This search asks which biaxial strain in the (001) plane gives C (diamond) a volume per atom of 5.621 Å³, to within 0.010 Å³. Each step is a CHGNet 0.3.0 calculation in the chgnet package. Each candidate setting must come from this list: -2, -1, 0, +1 and +2 %.

We start at -2 % and obtain 5.570 Å³. The value so far is too low. Since stretching a crystal usually gives it more volume, the next run moves to 0 %, which gives 5.700 Å³. A linear estimate from the last two results points to about -1.2 %. We run the closest setting, -1 %, and get 5.625 Å³. That meets the target of 5.621 Å³ within the tolerance, so no further runs are needed.